The target is a minimum optical phonon frequency of 120.1 cm⁻¹ for NbSe2 (single layer), to within 0.5 cm⁻¹. Runs with PBE in GPAW at different values of the biaxial strain in its plane are used to locate it. Only the settings 0, +1.2, +2.4 and +3.6 % were available for the runs.

A first calculation at 0 % gives a value of 122.7 cm⁻¹. With the first run at the extreme setting and its value too high, there is no room to move outward. The search proceeds with +2.4 % and obtains 116.5 cm⁻¹. Based on a linear estimate through the last two runs, the target should lie at about +1.0 %. At +1.2 %, the nearest available setting, the result is 120.2 cm⁻¹. Since this matches the target of 120.1 cm⁻¹ within the tolerance, no further runs are needed.